## Finding the strain along [001] under uniaxial stress that gives SnPbTeS (Pmmn) the wanted volume per atom

I ran PBE in GPAW to find the strain along [001] under uniaxial stress at which SnPbTeS (Pmmn) reaches a volume per atom of 30.04 Å³. The tolerance was 0.02 Å³. Any run would have to use one of -1.2, 0, +1.2 and +2.4 %.

I started at 0 %. That gives 29.70 Å³. Right now the value is too low. Since stretching a crystal usually gives it more volume, I moved to +1.2 %. The value there is 29.86 Å³. A linear estimate through the last two runs points to about +2.5 %. +2.4 % is the nearest setting available, and it gives 30.04 Å³. This one is within the tolerance. The search is finished.